To find the biaxial strain in the (001) plane that brings the volume per atom of MgO (rock salt) to 9.1 Å³, within a tolerance of 0.1 Å³, a sequence of SCAN calculations was run with GPAW. Only the settings -1.2, 0, +1.2 and +2.4 % are accessible to the calculations, which restricts the comparison to these points.

At 0 %, the initial calculation yields 9.3 Å³. The result so far was too high, and since stretching a crystal usually gives it more volume, the next run used −1.2 %, which gave 9.1 Å³. This lies within the tolerance, and the search ended there.